Calculations with MACE-MPA-0 in MACE are used to locate the biaxial strain in the (001) plane at which GaInP2 (P-4m2) has a mean nearest-neighbour distance of 2.4628 Å, within 0.0020 Å. Calculations are available only at -2, -1, 0, +1 and +2 %.

At 0 %, the starting point, the value is 2.4576 Å. It is known that stretching a crystal usually moves its atoms apart. Given a result that is too low, the search continued with +1 %, which gave 2.4663 Å. The search ends without a suitable setting. The target 2.4628 Å lies between the results for the neighbouring settings 0 % and +1 %, but neither falls within the tolerance. The closest is +1 %, with 2.4663 Å, and a straight line between the two results reaches the target at about +0.6 %.